# Finding the biaxial strain in the (0001) plane at which W2MoN3 (P3m1) reaches a set mean nearest-neighbour distance

The mean nearest-neighbour distance of W2MoN3 (P3m1) should reach 1.9884 Å within 0.0010 Å. The biaxial strain in the (0001) plane is varied to find the point. Method: PET-MAD-S 1.6, program: UPET. The choice is limited to -2, -1, 0, +1 and +2 %. Runs at other settings are not possible.

Starting point: 0 %. Result: 1.9729 Å. Below target. With one point the trend is unknown, so +1 % is tried next. Result: 1.9673 Å.

The last two points on a straight line give about -2.8 % for the target. The run goes to -2 %, the nearest option, and gives 1.9890 Å. This lies within the tolerance. The search ends.